The volume per atom of Ag2PdPbO4 (I-4m2) as a function of pressure: locating a target value

Our question concerns Ag2PdPbO4 (I-4m2): which pressure yields a volume per atom of 13.70 Å³ within 0.04 Å³? We proceed by running MACE-MPA-0 calculations in MACE. Since calculations could be done at 0, 1.5, 3 and 4.5 GPa only, the question must be answered among these values.

Starting at 0 GPa, we find 14.19 Å³.

At present the result is too high. We know that pressure lowers the volume per atom, and this points towards 3 GPa. That setting gives 13.68 Å³.

That is close enough to 13.70 Å³, and the search stops after two runs.